### Finding the biaxial strain in its plane that gives Mo2SeS3 (single layer) a chosen minimum direct gap

For Mo2SeS3 (single layer), what biaxial strain in its plane gives a minimum direct gap of 1.76 eV within 0.02 eV? Calculations with LDA, done in GPAW 26.7.0, will tell us. The structures themselves come from an earlier relaxation with r2SCAN, not from the method used for the properties. Only a fixed set of settings is available for the runs, namely -2.4, -1.2, 0, +1.2 and +2.4 %.

The first run, at 0 %, gives 1.59 eV.
We are below the target. To learn which way to go, we need a second run, and at −2.4 % it gives 1.75 eV.
The value is within the tolerance, which completes the search after two runs.